We looked for the biaxial strain in the (110) plane at which the volume per atom of ZnAg2SnS4 (I-42m) comes to 22.73 Å³, allowing a tolerance of 0.04 Å³. Each run used PET-MAD-S 1.6 in UPET. Bear in mind that we can only look at -1.5, -0.75, 0, +0.75 and +1.5 %, since those are the settings for which runs can be done here.

Starting from 0 %, the first result is 22.94 Å³.

The value so far is too high. Since stretching a crystal usually gives it more volume, the next setting to try is -1.5 %, which gives 22.59 Å³.

A straight line through the last two runs reaches the target at about -0.90 %. The nearest available setting is -0.75 %, which gives 22.76 Å³.

That meets the target within the tolerance, which ends the search after three runs.